For VO2 (I4/m), the pressure is sought at which the lattice parameter c comes to 2.8168 Å, with a tolerance of 0.0030 Å. Each run is a PBE calculation in VASP. Calculations are available only at 0, 5, 10 and 15 GPa.

A first calculation at 0 GPa yields 2.8500 Å. So far the value is too high. It is known that pressure usually shortens the lattice parameters. The next run accordingly used 5 GPa and obtained 2.8273 Å.

The last step went in the right direction but not far enough, so the next run is made further on, at 10 GPa. It gives 2.8106 Å. The search ends without a suitable setting. The target 2.8168 Å lies between the results for the neighbouring settings 5 GPa and 10 GPa, but neither falls within the tolerance. The closest is 10 GPa, with 2.8106 Å, and a straight line between the two results reaches the target at about 8.1 GPa.